Which of 11 lead-doped crystals has a substitution energy of 1.78 eV, within 0.09 eV? Calculations with PBE in VASP 6.6.1 are run for one candidate at a time. Previous calculations have determined the distance to the site's neighbours of all candidates. The table gives these results.

| candidate | crystal structure | defect | mean distance to neighbours (Å) |
|---|---|---|---|
| CuBiTeO | P4/nmm | Pb-doped, cell of 32 atoms | 3.22 |
| Cu2ZnSnS4 | I-4 | Pb-doped, cell of 32 atoms | 2.78 |
| LaSbTe | Cmme | Pb-doped, +0.8% biaxial strain in the (110) plane, cell of 24 atoms | 3.36 |
| YAl2 | cubic Laves | Pb-doped, cell of 24 atoms | 2.94 |
| Hf2Al3Cu | R-3m | Pb-doped, cell of 24 atoms | 2.76 |
| Cr2Al | I4/mmm | Pb-doped, cell of 27 atoms | 2.82 |
| Nb | bcc | Pb-doped, cell of 32 atoms | 2.96 |
| TiAs | P6_3/mmc | Pb-doped, cell of 32 atoms | 2.83 |
| AlAgTe2 | R3m | Pb-doped, cell of 28 atoms | 3.16 |
| AlInAs2 | R3m | Pb-doped, −1.2% biaxial strain in the (0001) plane, cell of 28 atoms | 2.77 |
| SiSnC2 | R3m | Pb-doped, cell of 28 atoms | 2.31 |

Earlier results for lead-doped crystals show that the distance to the site's neighbours and the substitution energy mostly move in opposite directions. This trend guides the choice of candidates.

1. Pb-doped SiSnC2 is calculated first. The result is 2.66 eV.
2. The result is above the target. Moving to a larger distance to the site's neighbours leads to Pb-doped Hf2Al3Cu, whose distance to the site's neighbours is 2.76 Å. The calculation gives 1.84 eV.

This crystal meets the target of 1.78 eV within the tolerance. Two runs were needed in total.